This search looks for the strain along [0001] under uniaxial stress at which the volume per atom of Ni2Ir3RuSi3 (P3m1) comes to 14.13 Å³, within 0.01 Å³, using r2SCAN in VASP. The search is limited to the settings -3, -2, -1 and 0 %.

A first run at 0 % returns 14.24 Å³. The current result is too high, and stretching a crystal usually gives it more volume. The next run therefore uses -1 % and yields 14.18 Å³.

The last two runs, joined by a straight line, point to roughly -1.8 %. At -2 %, the nearest available setting, the result is 14.13 Å³. With the result inside the tolerance around the target of 14.13 Å³, the search finishes after three runs.